## Finding the right strain along [100] under uniaxial stress for a target transverse strain of PdPtSi2 (Pmn2_1)

We want to find the strain along [100] under uniaxial stress at which PdPtSi2 (Pmn2_1) has a transverse strain of -0.333 %, to within 0.030 %. The calculations use MACE-MPA-0 in MACE. In this set of calculations, runs are possible at -1, -0.5, +0.5 and +1 % and nowhere in between.

At -0.5 %, the first result is 0.173 %. The current value is too high. From physics, a crystal that is stretched in one direction usually shrinks across it, so the search moves on to +1 %. The result is -0.341 %. That is within the tolerance, so the search ends here after two runs.